# Results of the electron affinity search over films with (001) faces

Among 12 films with (001) faces, I looked for one with an electron affinity of 6.08 eV, within 0.20 eV, calculating one at a time with HSE06@PBE in GPAW. The crystal structures were relaxed with PBEsol before these calculations.

Here is the band gap for each candidate, taken from earlier calculations:

```
candidate	crystal structure	film	band gap (eV)
Ca3In2As4(001)	Pnnm	8.7 Å	0.9
CdSnO3(001)	C2/m	7.0 Å	2.6
BaSrPdO3(001)	–	13 Å, Ba at the surface	1.9
NaZnF3(001)	Pnma	5.4 Å	6.3
LiAgF4(001)	P2_1/c	12.1 Å	2.7
ZnSnO3(001)	C2/m	17.6 Å	3.0
TaAlO4(001)	C2/m	12.3 Å	5.8
GeO2(001)	Pbcn	7.2 Å	3.8
ZnWO4(001)	P2/c	7.4 Å	3.9
Li2HIO(001)	Pnma	9.7 Å	4.8
RbF(001)	rock salt	8.4 Å	6.8
Sr2Ca3Cl10(001)	–	10 Å, Sr at the surface	6.0
```

To choose, I relied on what earlier results show for films with (001) faces: where the band gap is larger, the electron affinity is mostly smaller.

I started with ZnWO4(001), which gave 4.98 eV.

With the result too low, ZnSnO3(001) came next because of its smaller band gap (3.0 eV). It gave 6.12 eV.

This one fits, and the search ended after two runs.